Goal: a minimum direct gap of 0.57 eV (within 0.01 eV) for AlInSbP (R3m), reached by changing the biaxial strain in the (0001) plane. Calculations were done with r2SCAN in VASP. Only the settings -2, -1, 0, +1 and +2 % were available for the runs.

At +1 %, the first calculation gave 0.44 eV. Because the value was too low and one run gave no direction, we made a second run at -1 %. It came out at 0.57 eV. With that, the target was met and the search was closed.